We want the density of Ga2InN3 (Cm) at 6.362 g/cm³, within 0.010 g/cm³, and need the biaxial strain in the (100) plane that gets us there. Method: SevenNet-0, program: SevenNet 0.13.0. The available settings are limited to -2, -1, 0, +1 and +2 %, and the answer must be sought among these.

First run at +2 %: 6.130 g/cm³. With the value too low and knowing that stretching a crystal usually lowers its density, we step over to +1 %. That run gives 6.196 g/cm³. Right direction, not far enough yet. Next is 0 %: 6.263 g/cm³.

The last step helped but didn't reach the target. Next, -1 %, with 6.332 g/cm³. That moved toward the target but fell short, so a run further on at -2 % gives 6.402 g/cm³. So the available settings skip over the target: -2 % and -1 % are adjacent, their results straddle 6.362 g/cm³, and both are outside the tolerance. Closest is -1 % at 6.332 g/cm³. Linear interpolation between them suggests about -1.4 %.